Task: find the pressure at which the density of MgIn2O4 (spinel) reaches 6.084 g/cm³, within 0.030 g/cm³. Calculations with PBEsol in VASP 6.6.1 answer this. Runs are possible only at 0, 5, 10 and 15 GPa.

A first calculation at 0 GPa returns 5.885 g/cm³. Current value: too low. It is known that pressure raises the density. Accordingly, 5 GPa comes next and gives 6.081 g/cm³. This lies within the tolerance. Done in two runs.